Using PBEsol in VASP 6.6.1, we look for the strain along [11-20] under uniaxial stress that brings the uniaxial stress of TiMoSeS (P3m1) to 2.48 GPa, within 0.30 GPa. Keep in mind that the settings are fixed in advance. Only -1.5, -0.75, +0.75 and +1.5 % can be used.

We start at -0.75 %. This gives -1.37 GPa. We know that more stretching needs more tensile stress. With the current value too low, this points to +0.75 % as the next setting, which gives 1.30 GPa.

The last two runs define a straight line, which crosses the target at about +1.41 %. At +1.5 %, the nearest available setting, the result is 2.52 GPa. This meets the tolerance, and the search finishes.